We screen 10 crystals that contain zinc for a Young's modulus of 152.82 GPa, with a tolerance of 6.00 GPa. Each calculation uses MACE-MPA-0 in MACE 0.3.16 and treats a single candidate.

Previous calculations provide the volume per atom for all candidates. The table below collects them.

\begin{tabular}{lr}
\hline
candidate & volume per atom (Å³) \\
\hline
Zn2InPN4 (I-4) & 11.94 \\
Mg2Zn3CdTe6 (P3m1) & 32.58 \\
ZnGaS2Cl (P2/m) & 21.60 \\
CdZnS2 (R3m) & 23.13 \\
ZnCdHgTe3 (P3m1) & 34.52 \\
Zn3HgSe4 (Cm) & 25.42 \\
ZnAlGa3CdO8 (Cm) & 11.07 \\
Ti2MnZnO6 (R3) & 11.07 \\
ZnCo3Au3Pd (P4mm) & 14.64 \\
Ca2ZnO3 (P-3m1) & 12.68 \\
\hline
\end{tabular}

Earlier results for crystals that contain zinc show that a larger volume per atom mostly goes with a lower Young's modulus. This trend guides the choice of candidates.

We compute Zn3HgSe4 first and obtain 53.14 GPa.

The value lies below the target, so we move to a smaller volume per atom. ZnAlGa3CdO8 has 11.07 Å³ and gives 187.41 GPa.

A straight line through the last two results puts the target at a volume per atom of about 14.77 Å³. Among the remaining candidates, ZnCo3Au3Pd comes nearest, at 14.64 Å³. It gives 150.92 GPa.

This crystal is therefore the one sought, and the search ends.